Biaxial strain in the (100) plane as a control on the minimum direct gap of Sb2Se3 (Pnma)

We ask at which biaxial strain in the (100) plane the minimum direct gap of Sb2Se3 (Pnma) reaches 1.092 eV, within 0.005 eV, and answer this with calculations using r2SCAN+D3(BJ) in the unnamed plane-wave code. Only the settings -3, -2, -1 and 0 % enter the calculations, so the answer must come from among them.

The search starts at 0 %, where the result is 1.151 eV.

With the first run at the edge of the range and its value too high, every remaining candidate lies on one side. The search turns to -1 % and obtains 1.123 eV.

The two most recent runs define a straight line that meets the target at about -2.1 %. The run at -2 %, the nearest available setting, gives 1.089 eV.

The value now falls within the tolerance, which ends the search after three runs.